Question: which of 15 crystals of space group P-31c reaches a formation energy of -3.213 eV/atom, to within 0.100 eV/atom? Candidates are run one after another with PBE in VASP. The mean atomic mass is already known for every candidate and is listed below.

```
candidate  mean atomic mass (u)
CaLiGaF6                  25.64
Cd2BiAsS6                 70.11
BaLiGaF6                  36.44
LiMgAlF6                  19.14
NiWP8                     49.03
SrLiAlF6                  26.17
CoWAs8                    84.21
CaLiAlF6                  20.89
CrNiAs8                   71.01
CrNiP8                    35.85
K2TaNbO6                  44.80
FeWP8                     48.75
FeMoAs8                   75.12
CrNiAs6P2                 62.22
CaLiInF6                  30.65
```

For crystals of space group P-31c, earlier results point to a rule: a higher mean atomic mass usually means a higher formation energy. That guides the choice of candidates.

The first candidate is LiMgAlF6, with a formation energy of -3.424 eV/atom. Too low. We move to a higher mean atomic mass and try CaLiGaF6 (25.64 u), which gives -3.167 eV/atom. That fits, so the search stops with this crystal.